Using GPAW 26.7.0 with PBEsol, we calculate the density of states near the Fermi level of 12 films that contain scandium, one at a time, until one reaches 0.394 states/eV per atom within 0.020 states/eV per atom.

The table below lists the mean nearest-neighbour distance for every candidate, taken from earlier calculations.

```json
[
  {"candidate": "Sc3Al(0001)", "crystal structure": "P6_3/mmc", "film": "9.9 Å", "mean nearest-neighbour distance (Å)": 2.99},
  {"candidate": "ScRu(110)", "crystal structure": "CsCl type", "film": "11.2 Å", "mean nearest-neighbour distance (Å)": 2.70},
  {"candidate": "Sc3CoC4(010)", "crystal structure": "Immm", "film": "4.3 Å", "mean nearest-neighbour distance (Å)": 1.77},
  {"candidate": "Ba3Sc2Si10(11-20)", "crystal structure": "–", "film": "10 Å, Sc at the surface", "mean nearest-neighbour distance (Å)": 2.68},
  {"candidate": "Sc3Pb2S5(110)", "crystal structure": "–", "film": "9 Å, Pb at the surface", "mean nearest-neighbour distance (Å)": 2.59},
  {"candidate": "ScGe(001)", "crystal structure": "Cmcm", "film": "16.8 Å", "mean nearest-neighbour distance (Å)": 2.65},
  {"candidate": "Sc2Pt3Si2(010)", "crystal structure": "Pbam", "film": "13.0 Å", "mean nearest-neighbour distance (Å)": 2.53},
  {"candidate": "NaLi6Sc(10-10)", "crystal structure": "R-3m", "film": "5.8 Å", "mean nearest-neighbour distance (Å)": 2.93},
  {"candidate": "ScBi(001)", "crystal structure": "rock salt", "film": "14.9 Å", "mean nearest-neighbour distance (Å)": 2.93},
  {"candidate": "NaScCdHg(110)", "crystal structure": "P4mm", "film": "7.4 Å", "mean nearest-neighbour distance (Å)": 2.94},
  {"candidate": "ScGa4Mo2(101)", "crystal structure": "I4/mmm", "film": "12.3 Å", "mean nearest-neighbour distance (Å)": 2.60},
  {"candidate": "MgScAl2(111)", "crystal structure": "–", "film": "8 Å, Al at the surface", "mean nearest-neighbour distance (Å)": 3.00}
]
```

In earlier results for films that contain scandium, candidates with a larger mean nearest-neighbour distance were mostly those with a higher density of states near the Fermi level. This informs which one we try next.

ScGa4Mo2(101) comes first, and its density of states near the Fermi level is 0.421 states/eV per atom. The result is above the target. Next is Sc3Pb2S5(110), with a smaller mean nearest-neighbour distance of 2.59 Å, giving 0.399 states/eV per atom. This crystal is the one we were looking for, and the search ends here after two runs.